Which value of the pressure gives PtSe2 (CdI2 type) the wanted volume per atom

We sought the pressure at which the volume per atom of PtSe2 (CdI2 type) reaches 19.224 Å³, within 0.040 Å³. The volume per atom was calculated with PBE+D3(BJ) in VASP. Only 0, 1, 2 and 3 GPa are available as settings for the runs.

At 0 GPa, the result is 19.783 Å³. The current result is too high. Because pressure lowers the volume per atom, the search moved to 2 GPa, which gave 19.221 Å³. This is within the tolerance, and the search ends.